At which pressure does the band gap of CF4 (C2/c) reach 16.18 eV, within 0.04 eV? Calculations with CAM-B3LYP in the unnamed code answer this question. The crystal structures were relaxed with HSE06+D3 before these calculations. Calculations can only be run at 0, 2, 4, 6 and 8 GPa.

With the first setting, 8 GPa, the value is 16.27 eV. A value that is too high, from a first run at an extreme setting, leaves settings on one side only. Next in line was 4 GPa, which gave 15.80 eV. The results at 4 GPa and 8 GPa lie on either side of the target. The run at 6 GPa in between yields 16.05 eV. Although 16.18 eV lies between the results for 6 GPa and 8 GPa, two neighbouring settings, neither is within the tolerance, and the search stops without a match. The nearer is 8 GPa, giving 16.27 eV. Linear interpolation between them reaches the target at about 7.2 GPa.